Search over shear strain between [001] and [010] for a target mean nearest-neighbour distance in HfTiO4 (P2_1/c)

Task for HfTiO4 (P2_1/c): tune the shear strain between [001] and [010] until the mean nearest-neighbour distance hits 1.9867 Å, within 0.0004 Å. All runs use PBE in GPAW. The setup allows runs at 0, +2.25, +4.5 and +6.75 % and at no other settings.

First run at 0 %: 1.9886 Å.

The value from the first run, at an end of the range, is too high. The search therefore continues on the remaining side with +4.5 %, and the result is 1.9840 Å.

Drawing a straight line through the last two points puts the target near +1.9 %. At +2.25 %, the nearest option, we obtain 1.9865 Å.

The value is close enough to 1.9867 Å, so the search closes after three runs.